The task: among 13 crystals of space group C2 that contain nitrogen, find one with a band gap of 1.65 eV, give or take 0.10 eV. Each candidate is calculated separately with r2SCAN, using the unnamed plane-wave code.

For every candidate the mean atomic mass is already known. Here it is:

```
candidate,mean atomic mass (u)
NaLi3H8N4,7
ZrHf2CN2,81
YSc3AlGaN6,34
CaMg5N4,22
Sc4AlGaN6,30
Ga3In2As2N3,63
Si3Ge3N8,30
Au4N3Cl3,94
Y2Sc3AlN6,35
Sc4AlInN6,34
NbW2CN2,83
HfNbCN,74
LiNb2AgN3F3,40
```

This trend holds for crystals of space group C2 that contain nitrogen in earlier results: a higher mean atomic mass mostly comes with a smaller band gap. It helps us decide which candidate to try.

1. As a first try we take HfNbCN. The calculated band gap is 0.00 eV.
2. Since the result is too low, Y2Sc3AlN6 comes next. Its mean atomic mass of 35 u is lower. The calculation gives 0.87 eV.
3. Being below the target, the result points to a lower mean atomic mass. For CaMg5N4 (mean atomic mass 22 u), the calculation gave 1.64 eV.

The result is close enough, so the search can stop here with this crystal.